Data on AlGaIn2N4 (P3m1): biaxial strain in the (0001) plane and the resulting mean nearest-neighbour distance

Runs with PET-MAD-S 1.6 in UPET 0.3.1 are used to find the biaxial strain in the (0001) plane at which AlGaIn2N4 (P3m1) has a mean nearest-neighbour distance of 1.9916 Å, to within 0.0005 Å. Calculations are available only at the following settings: -1, -0.5, 0, +0.5 and +1 %.

At 0 %, the first run yields 1.9926 Å.

It is known that stretching a crystal usually moves its atoms apart. With the current value too high, the next run therefore uses -0.5 % and returns 1.9901 Å.

Here the search finishes with no setting inside the tolerance. The results for -0.5 % and 0 %, which sit next to each other among the available settings, bracket the target of 1.9916 Å. The nearest result is that of 0 %, 1.9926 Å, and a linear estimate puts the target at about -0.20 %.